## Finding the biaxial strain in its plane that gives BiSbTeSe2 (single layer) a target electron affinity

This page tracks a search for the biaxial strain in its plane that brings the electron affinity of BiSbTeSe2 (single layer) to 4.978 eV within 0.010 eV, with each run done in VASP 6.6.1 at the PBEsol level. The calculations can only be carried out at 0, +0.75, +1.5 and +2.25 %, so the answer has to come from among these settings.

Starting from 0 %, the result is 4.778 eV. Since the extreme setting we began with gave a value that was too low, the search could only proceed in one direction. Running +1.5 % next gave 4.973 eV. With that, the result sits within the tolerance of the target, and the search closes after two runs.